In this example, the question is at which strain along [010] under uniaxial stress the volume per atom of Ga2AsP (Pmn2_1) reaches 21.66 Å³, within 0.01 Å³. To answer it, we run calculations with PET-MAD-S 1.6 in UPET. For this question, the allowed settings are 0, +0.8, +1.6 and +2.4 %. A run at any other setting is not possible.

Starting at +0.8 %, the result is 21.56 Å³.

So far the value is too low. Since stretching a crystal usually gives it more volume, the next setting should lie on the side this points to, so we try +2.4 %. It gives 21.75 Å³.

From the last two runs, a linear estimate puts the target at roughly +1.64 %. We take +1.6 %, the nearest available setting, and obtain 21.65 Å³.

Here the result matches the target of 21.66 Å³ within the tolerance, and the search ends.